# The effective hole mass of crystals that contain mercury: a search for a set value

Here we have 10 crystals that contain mercury. We want one whose effective hole mass is 0.10 mₑ, give or take 0.01 mₑ. The runs use PBEsol in GPAW, one candidate at a time. Below is the band gap of each candidate, as found in earlier calculations.

```
candidate            band gap (eV)
Mg3Cd5Hg2Se8S2 (Pm)            0.4
Mg5HgTe2Se3S (Cm)              1.4
ZnCdHg2S4 (Amm2)               0.3
MgHg2S3 (I-4m2)                0.5
Mg5ZnHg2Te4S4 (P1)             0.4
MgHg2PbS4 (P3m1)               0.5
Zn3HgTe2Se2 (Pmm2)             0.3
ZnCdHg2S4 (Pm)                 0.3
Zn2CdHgTe4 (Cm)                0.5
K2HgCl2F2 (I4/mmm)             1.8
```

The band gap helps us here. In earlier results for crystals that contain mercury, crystals with a larger band gap mostly also had a larger effective hole mass.

We start with Mg5ZnHg2Te4S4. The result is 0.24 mₑ.

The value is above the target. Next comes Zn3HgTe2Se2, whose band gap is smaller at 0.3 eV. The result is 0.10 mₑ.

With this crystal the search is complete.